Candidates come from a set of 9 crystals of two elements, and HSE06 calculations in VASP give the band gap of each in turn until one reaches 5.720 eV, within 0.100 eV. All calculations use structures relaxed beforehand with r2SCAN+rVV10.

For all candidates, the mean atomic mass is available beforehand, as listed below.

```json
[
  {"candidate": "BN (P-6m2)", "mean atomic mass (u)": 12.41},
  {"candidate": "SiGe3 (Imm2)", "mean atomic mass (u)": 61.49},
  {"candidate": "PbS (P4/nmm)", "mean atomic mass (u)": 119.63},
  {"candidate": "GeSe (P3m1)", "mean atomic mass (u)": 75.80},
  {"candidate": "VTe2 (P6_3/mmc)", "mean atomic mass (u)": 102.05},
  {"candidate": "CuO (P4/nmm)", "mean atomic mass (u)": 39.77},
  {"candidate": "MoS3 (Pnma)", "mean atomic mass (u)": 48.03},
  {"candidate": "SnS2 (CdI2 type)", "mean atomic mass (u)": 60.94},
  {"candidate": "CrCl3 (R-3)", "mean atomic mass (u)": 39.59}
]
```

Earlier results for crystals of two elements show that those with a higher mean atomic mass mostly have a smaller band gap. This guides the choice of the next candidate.

For the first candidate, VTe2, the calculation yields a band gap of 0.362 eV. To bring the result up toward the target, we choose a lower mean atomic mass: BN with 12.41 u, giving 5.680 eV. The search therefore ends with this crystal as the one sought.